**Finding the right pressure for a chosen volume per atom in SrMgSO (R3m)**

The goal is a volume per atom of 15.14 Å³ for SrMgSO (R3m), give or take 0.10 Å³. The question is what pressure gets there. We use PET-MAD-S 1.6 calculations in UPET to find out. Runs were possible at a fixed set of settings only. These were 0, 4, 8, 12 and 16 GPa.

We start at 8 GPa. The result is 16.18 Å³. The current value is too high. Here the physics helps, since pressure lowers the volume per atom. The next setting is therefore 16 GPa. It gives 15.14 Å³. The value is within the tolerance. No further runs are needed.